Which thickness of a film with (001) faces gives Ti2NbCN2 (Immm) a work function of 3.292 eV, within 0.009 eV? Each run is a PBEsol calculation in GPAW. Calculations can be done at 4.6, 9.1, 13.7 and 18.3 Å only.

Run 1 at 9.1 Å yields 3.186 eV.

This is too low, but one point gives no direction. Trying 18.3 Å, which gives 3.295 eV. This is within the tolerance, so the search ends.